This entry searches 10 crystals of four elements for one with an effective electron mass of 0.20 mₑ, within 0.01 mₑ. Candidates are calculated one by one with PBEsol in FLEUR. Structures were relaxed with LDA before these calculations.

Band gap for each candidate, from earlier calculations:

| candidate | structure | band gap (eV) |
|---|---|---|
| ScAlCu2O4 | P-3m1 | 2.013 |
| YScAl2N4 | Pmmm | 0.583 |
| Cs2KYF6 | Fm-3m | 7.001 |
| Mg4ZnCdO6 | P2/m | 2.631 |
| ZrGe2SnO6 | P4/mmm | 1.599 |
| Mg2ZrSnO6 | P4/mmm | 0.983 |
| Mg2TiGeO6 | R3 | 3.375 |
| Cs2RbYF6 | Fm-3m | 6.526 |
| Cs2LiYF6 | Fm-3m | 7.884 |
| GaIn2BiO6 | R3 | 1.687 |

Among crystals of four elements, those with a larger band gap mostly have a larger effective electron mass. The search uses this.

First candidate: Mg4ZnCdO6, with 0.30 mₑ.

Too high, so the search moves to a smaller band gap. ScAlCu2O4 has 2.013 eV and gives 0.62 mₑ.

The rule of thumb fails for ScAlCu2O4. Its result lies further from the target. Other things than the band gap matter too. Search continues. To lower the result, a candidate with a smaller band gap was selected, namely YScAl2N4 (0.583 eV). It gave 0.20 mₑ.

This is the one that was looked for, with the target of 0.20 mₑ met.